Crystals that contain barium: search by volume per atom

This search goes through 14 crystals that contain barium until one reaches a volume per atom of 17.251 Å³ within 0.900 Å³. Calculations use PBEsol in GPAW 26.7.0, one candidate at a time. The candidates and their known mean atomic masses are listed here.

```
candidate,mean atomic mass (u)
BaCa2Bi2 (P-3m1),127.09
BaHg2P2 (I4/mmm),120.09
Ba2ZrTiS6 (P-3m1),60.61
BaNaVF6 (P312),36.14
BaZrPt4 (F-43m),168.15
Ba3ZrTi2O9 (P4/mmm),49.53
Ba3SrTa2O9 (P-3m1),67.03
BaNaBi (P-62m),123.10
BaBeS2 (P3m1),52.62
BaRu2PbO6 (P4/mmm),64.27
BaSrZrHfO6 (P4/mmm),59.07
BaAg2Se2 (P-3m1),102.20
BaCu2Bi2O8 (R-3),62.34
Ba2PdPbO4 (I4/mmm),81.53
```

The choice of candidate follows a trend seen in earlier results for crystals that contain barium: a higher mean atomic mass mostly comes with a larger volume per atom.

First, BaSrZrHfO6 is calculated, giving a volume per atom of 14.258 Å³.

Since the value is too low, we choose Ba3SrTa2O9, whose mean atomic mass is higher at 67.03 u. The result is 15.437 Å³.

The last two results, on a straight line, reach the target at a mean atomic mass of about 79.28 u. We take Ba2PdPbO4 (81.53 u), the nearest remaining, and get 17.223 Å³.

This is the crystal the search was looking for.